# Locating the biaxial strain in the (001) plane at which BaTiO3 (cubic perovskite) reaches a set density

The task is to find the biaxial strain in the (001) plane that puts the density of BaTiO3 (cubic perovskite) at 5.93 g/cm³, with a tolerance of 0.01 g/cm³. We calculate with rigid-ion Morse, using LAMMPS. The available settings are 0, +1, +2 and +3 %. There are no runs at any other setting.

The first run is at +3 % and gives 5.87 g/cm³. The value so far is too low. Since stretching a crystal usually lowers its density, the next setting to try is +1 %, on the side that this points to. It gives 5.99 g/cm³. A straight line through the last two runs reaches the target at about +2.0 %. The nearest available setting is +2 %, which gives 5.93 g/cm³. That meets the target of 5.93 g/cm³ within the tolerance, which ends the search.